Goal: find the biaxial strain in the (0001) plane that gives Nb3WS8 (P-6m2) a volume per atom of 18.01 Å³, to within 0.05 Å³. Each run is a PBE+D3(BJ) calculation in GPAW 26.7.0. We can only run the calculations at -1, 0, +1 and +2 %.

We start at 0 %. The result is 18.35 Å³. The value so far is too high. Since stretching a crystal usually gives it more volume, the next setting is −1 %. It gives 18.04 Å³. That matches 18.01 Å³ within the tolerance, and the search is done.